Which strain along [11-20] under uniaxial stress gives ZnCd2HgS4 (P3m1) a minimum direct gap of 1.57 eV? The tolerance is 0.01 eV. Runs with HSE06@PBE in GPAW 26.7.0 settle this. Relaxation of the structures was done separately, with PBEsol. Each run must use one of the settings -3, -2, -1 and 0 %.

A first calculation at 0 % yields 1.63 eV. The opening run used the extreme setting at one end. Its value lay above the target. The remaining candidates all lie on one side of it. Of these, −2 % comes next. It yields 1.57 eV. The tolerance is met. The search is complete after two runs.